# Screening crystals that contain arsenic for a target bulk modulus

Using PBEsol in GPAW, I calculate the bulk modulus of 12 crystals that contain arsenic one at a time until one reaches 17.8 GPa within 2.0 GPa.

For each candidate, the volume per atom from earlier calculations is:

| candidate | structure | volume per atom (Å³) |
|---|---|---|
| In3SbAsP | Cm | 28.99 |
| HfMoAs4 | Cm | 17.93 |
| Be2SiGeAs4 | I-4 | 19.29 |
| CdSnAs2 | P-4m2 | 27.84 |
| Ga2SbAs | Pmn2_1 | 25.72 |
| Al4AsP3 | P-43m | 21.10 |
| TaCu3As2I2 | Cmm2 | 24.09 |
| In3SbAsP | Imm2 | 29.04 |
| Al2SbAs | P3m1 | 25.92 |
| CsBa2AsBr2 | P-6m2 | 39.82 |
| AlGaInAs3 | Imm2 | 24.58 |
| K4HgAs2 | R-3m | 36.99 |

The choice follows what earlier results show for crystals that contain arsenic, namely that the bulk modulus tends to fall as the volume per atom rises.

My first run is for Al4AsP3, and the result is 83.1 GPa.

Above the target. A crystal with a larger volume per atom comes next, K4HgAs2 with 36.99 Å³, giving 16.6 GPa.

With this crystal the search is complete after two runs.